Finding the share of Ni replaced by Pt at which YFeNi4 (P-6m2) has a desired maximum atomic spin moment

To establish the share of Ni replaced by Pt at which the maximum atomic spin moment of YFeNi4 (P-6m2) equaled 3.016 μB to within 0.020 μB, a series of r2SCAN calculations was run in VASP 6.6.1. All calculations used structures previously relaxed with PBEsol. Only the settings 0, 25, 50, 75 and 100 % were available for the calculations.

A first calculation was performed at 100 % and yielded 3.213 μB. An extreme setting was used first, and its result was too high. This left settings on one side only. Of these, 50 % was calculated next, with a result of 3.074 μB.

A straight line through the last two runs reached the target at about 29 %. The nearest available setting, 25 %, gave 3.018 μB. This met the target of 3.016 μB within the tolerance, completing the search after three runs.